Exercise: the biaxial strain in the (0001) plane that gives SiSn (P6_3mc) a chosen minimum direct gap

Problem: for SiSn (P6_3mc), which biaxial strain in the (0001) plane brings the minimum direct gap to 0.64 eV within 0.01 eV? Each trial is an r2SCAN calculation in the unnamed plane-wave code. The available settings are limited to -1.5, -1, -0.5 and 0 %.

A first run at −1 % yields 0.79 eV. This is too high, and one run cannot show which way to go, so a second run is made at −1.5 %. It gives 0.87 eV. A straight line through the last two runs reaches the target at about −0.06 %. The nearest available setting is 0 %, which gives 0.63 eV. The result meets the target 0.64 eV within the tolerance, so no further run is needed.